The aim is to find the thickness of a film with (11-20) faces at which the electron affinity of BeO (wurtzite) comes to 1.105 eV, within 0.010 eV. Calculations with SCAN in VASP are used for this. Structural relaxation had been carried out earlier with PBEsol, not with the method of these calculations. The runs are restricted to the settings 5.4, 8.1, 10.8 and 13.5 Å. Intermediate values cannot be computed.

The initial run at 8.1 Å gives a value of 0.974 eV. The result falls short of the target. To find which way to go, a further run is made at 10.8 Å, which gives 0.921 eV. The last step went the wrong way, so the next run is at 5.4 Å, on the other side. It gives 1.107 eV. This agrees with the target of 1.105 eV within the tolerance. The search stops.

The table below records each run in the order performed.

<table>
<tr><th>thickness (Å)</th><th>electron affinity (eV)</th></tr>
<tr><td>8.1</td><td>0.974</td></tr>
<tr><td>10.8</td><td>0.921</td></tr>
<tr><td>5.4</td><td>1.107</td></tr>
</table>